## Target density of Si7C (P-43m): search over the biaxial strain in the (111) plane

At which biaxial strain in the (111) plane does Si7C (P-43m) reach a density of 2.416 g/cm³, within 0.006 g/cm³? This is answered with PET-OMat-S calculations in UPET. Only the settings -1.6, -0.8, 0, +0.8 and +1.6 % are available for calculation.

The first run, at 0 %, gives 2.472 g/cm³. The last result was too high. The relevant physical fact is that stretching a crystal usually lowers its density. Accordingly, +0.8 % was chosen next. This run gave 2.442 g/cm³. The last two runs, joined by a straight line, point to about +1.49 %. The closest available setting, +1.6 %, gives 2.413 g/cm³. This is within the tolerance. The search is complete.